### Tuning the maximum zone-centre phonon frequency without LO shift of LiMg (CsCl type) by pressure

Aim of this experiment: find the pressure that brings the maximum zone-centre phonon frequency without LO shift of LiMg (CsCl type) to 334 cm⁻¹ (tolerance 3 cm⁻¹). Method: revPBE, as implemented in VASP 6.6.1. No settings other than 0, 1.5, 3 and 6 GPa can be used for a run.

The starting point is 0 GPa, with a result of 312 cm⁻¹. Because the opening run was made at an extreme setting and already gave a value that is too low, the search can only move in one direction. We continue with 3 GPa, which yields 351 cm⁻¹. From a linear estimate through the two most recent runs, the target should lie at about 1.7 GPa. The next run is at 1.5 GPa, the nearest available setting, and gives 333 cm⁻¹. The target is reached within the tolerance after three runs, and the search is complete.